## Pressure required for a given maximum zone-centre phonon frequency without LO shift in Al3InN4 (P-43m)

The pressure at which Al3InN4 (P-43m) attains a maximum zone-centre phonon frequency without LO shift of 683 cm⁻¹, within 1 cm⁻¹, is sought through calculations with PBE in VASP 6.6.1. The computed data cover only the settings 0, 1.5, 3 and 4.5 GPa.

At 0 GPa the result is 664 cm⁻¹. With the first run at the end of the range already too low, the remaining candidates lie on one side. Of these, 3 GPa comes next and gives 677 cm⁻¹.

By a straight line through the two latest runs, the target lies at about 4.4 GPa, so 4.5 GPa is next, giving 683 cm⁻¹. The result matches the target of 683 cm⁻¹ within the tolerance, so the search ends after three runs.